The aim of this part is to find the biaxial strain in the (001) plane at which the minimum direct gap of W3SeS5 (Cm) reaches 1.73 eV, to within 0.03 eV, using HSE06@PBE calculations in GPAW 26.7.0. All calculations were done on structures that had previously been relaxed with PBE+D3(BJ). Only the settings 0, +1, +2 and +3 % were available for the runs.

The first run, at +2 %, gives 1.25 eV. This value is lower than the target, and to find out which way to go a second run was made at +3 %, which gives 1.04 eV.

Drawing a straight line through the last two results, the target would be reached at about -0.3 %. The closest setting available is 0 %, and it gives 1.73 eV. As this falls within the allowed deviation from 1.73 eV, the search stopped here, having taken three runs in total.

Every run described in this section appears in the table below, ordered from first to last.

| strain (%) | minimum direct gap (eV) |
|---|---|
| 2 | 1.25 |
| 3 | 1.04 |
| 0 | 1.73 |